**Tuning the mean nearest-neighbour distance of MgCl2 (CdI2 type) by share of Mg replaced by Cd**

For MgCl2 (CdI2 type), the share of Mg replaced by Cd is sought at which the mean nearest-neighbour distance equals 2.5033 Å within a tolerance of 0.0080 Å. The mean nearest-neighbour distance is calculated with SevenNet-0+D3(BJ) using SevenNet. Calculations are available only at 0, 33.3, 66.7 and 100 %.

A first calculation at 100 % yields 2.6588 Å. A value that is too high at the very edge of the range leaves only one direction open. Accordingly, 33.3 % is tried next, with a result of 2.5289 Å. The result approached the target without reaching it, so the search continues in the same direction. At 0 % the value is 2.5034 Å. With this result inside the tolerance, the search is complete after three runs.

For reference, all runs are collected in the table below in chronological order.

```
share replaced (%)	mean nearest-neighbour distance (Å)
100	2.6588
33.3	2.5289
0	2.5034
```